Which of the bismuth-doped crystals that contain tin has the wanted substitution energy

Among 11 bismuth-doped crystals that contain tin, the question is which has a substitution energy of 0.77 eV, within 0.10 eV. To answer it, candidates are calculated in turn with PET-OMat-S in UPET.

Values of the distance to the site's neighbours for all candidates, known from earlier calculations, are given here.

| candidate | crystal structure | defect | mean distance to neighbours (Å) |
|---|---|---|---|
| La3SnO3 | C2/m | Bi-doped, cell of 28 atoms | 3.871 |
| HfSi2SnO8 | I-4m2 | Bi-doped, cell of 36 atoms | 2.075 |
| Si2GeSnC2 | P3m1 | Bi-doped, cell of 24 atoms | 2.430 |
| Si2Ge3Sn | I-4m2 | Bi-doped, cell of 30 atoms | 2.747 |
| SrSnB2O6 | R-3 | Bi-doped, cell of 40 atoms | 2.276 |
| Au5Sn | R32 | Bi-doped, cell of 24 atoms | 3.072 |
| ZnCdSnO4 | Pmma | Bi-doped, cell of 28 atoms | 2.281 |
| CdSnO3 | R32 | Bi-doped, cell of 30 atoms | 2.283 |
| SiGe3Sn2N8 | Pm | Bi-doped, cell of 28 atoms | 2.158 |
| Ge3Sn | R3m | Bi-doped, cell of 28 atoms | 2.863 |
| Ti3SnS8 | – | Bi-doped, sheet, cell of 36 atoms | 2.732 |

Within bismuth-doped crystals that contain tin, the substitution energy has mostly been lower where the distance to the site's neighbours is larger, according to earlier results. This rule, limited to bismuth-doped crystals that contain tin, steers the choice of candidates.

The first calculation, for Bi-doped La3SnO3, gives a substitution energy of -0.54 eV. The value is too low. A smaller distance to the site's neighbours should help, so Bi-doped Au5Sn (3.072 Å) is next. Its result is 0.50 eV. The last two points, on a straight line, reach the target at a distance to the site's neighbours near 2.865 Å. The nearest candidate still untried is Bi-doped Ge3Sn (2.863 Å), which gives 0.71 eV. The search ends with this crystal, after three runs.